I looked for the pressure at which the lattice parameter a of LaIr3Si2 (P6/mmm) hits 5.5611 Å (tolerance 0.0040 Å), using PET-MAD-S 1.6 in UPET. Runs are only available at 0, 2.5, 5 and 7.5 GPa.

Starting at 5 GPa: 5.5861 Å.

So far the result is too high. Because pressure usually shortens the lattice parameters, the setting moves to 7.5 GPa, which gives 5.5608 Å.

This is within the tolerance, and the search is done.